Which of 12 crystals that contain tantalum has a density of states near the Fermi level of 1.857 states/eV per atom, within 0.040 states/eV per atom? The density of states near the Fermi level is calculated for one candidate at a time, with PBE in GPAW. The table lists the candidates with their mean nearest-neighbour distance. The values come from earlier calculations.

| candidate | mean nearest-neighbour distance (Å) |
|---|---|
| Sc2TaNbSe6 (R3) | 2.6528 |
| Ta3W (Cmmm) | 2.7954 |
| Ta6AlSi (Pm-3) | 2.6495 |
| TaIr (P4/mmm) | 2.8116 |
| TaRu3 (Cu3Au type) | 2.7540 |
| TaWS8 (P422) | 2.3061 |
| TaSiAs (P4/nmm) | 2.6232 |
| TiTa3NbC5 (Imm2) | 2.2138 |
| Cs2TaBiS6 (Fm-3m) | 2.7271 |
| TaAg3 (Cu3Au type) | 2.9441 |
| TaC (P-62m) | 2.1710 |
| Ta4AlGeC2 (P-6m2) | 2.3439 |

Earlier results for crystals that contain tantalum suggest a rule. A larger mean nearest-neighbour distance mostly comes with a higher density of states near the Fermi level. Candidates were chosen with this in mind.

The search begins with Sc2TaNbSe6, which gives 0.507 states/eV per atom.

The result is below the target. So the next candidate has a larger mean nearest-neighbour distance: TaAg3, at 2.9441 Å. It gives 1.872 states/eV per atom.

The crystal meets the condition. The search took two runs.